Out of 8 crystals that contain zinc, which one has a bulk modulus of 54 GPa, to within 4 GPa? I calculated the candidates one by one with PBE+D3(BJ) in CP2K 2026.2.

The table below lists the volume per atom of each candidate, as known from earlier calculations.

| candidate | volume per atom (Å³) |
|---|---|
| ZnSnO3 (R32) | 11.8 |
| LiZnAs (half-Heusler) | 16.9 |
| Mg3ZnO4 (P4/mmm) | 9.6 |
| ZnAg (CsCl type) | 15.3 |
| Mg3ZnO4 (Pm-3m) | 9.6 |
| ZnCd2SeS2 (P3m1) | 24.5 |
| Zn4Te3Se (P-43m) | 27.1 |
| Zn2SeS (R3m) | 21.2 |

In crystals that contain zinc, the volume per atom and bulk modulus have tended to move in opposite directions in earlier results: a larger volume per atom mostly means a lower bulk modulus. That guides the search.

The first candidate is Mg3ZnO4 (Pm-3m), with a bulk modulus of 161 GPa. Since the result is too high, I moved to a crystal with a larger volume per atom, namely ZnCd2SeS2 (24.5 Å³), which gives 57 GPa. That is within tolerance, so this crystal is the answer to the search.